This memo describes a search among 13 crystals of three elements for a crystal whose volume per atom is 27.12 Å³, within 0.60 Å³. Each candidate is calculated in turn with vdW-DF-C09 in SIESTA 5.4.2.

Below is a table of the candidates and their known mean atomic mass.

| candidate | mean atomic mass (u) |
|---|---|
| B2PN (P-6m2) | 17 |
| WSnS4 (P-6m2) | 72 |
| GeSb2Se4 (R3m) | 90 |
| ZrHfSe4 (P-4m2) | 98 |
| AlCuSe2 (I-42d) | 62 |
| Ta2RuRe (Heusler) | 162 |
| LuVS4 (I4_1/amd) | 59 |
| InAlN2 (P-4m2) | 42 |
| Cd3SbAs (Pm-3m) | 107 |
| Ge2SeS3 (P3m1) | 53 |
| Ga7As3P4 (R3m) | 60 |
| Ag2CO3 (P2_1/m) | 46 |
| FePS3 (C2/m) | 37 |

For crystals of three elements, earlier results indicate that the volume per atom is mostly larger where the mean atomic mass is higher. The choice of candidates follows this trend.

1. Starting with Ge2SeS3, the calculated volume per atom is 20.30 Å³.
2. Since the value is too low, the next choice is Cd3SbAs, with a higher mean atomic mass of 107 u. The result is 27.27 Å³.

That value is close enough to 27.12 Å³, so this crystal is the one sought, found after two runs.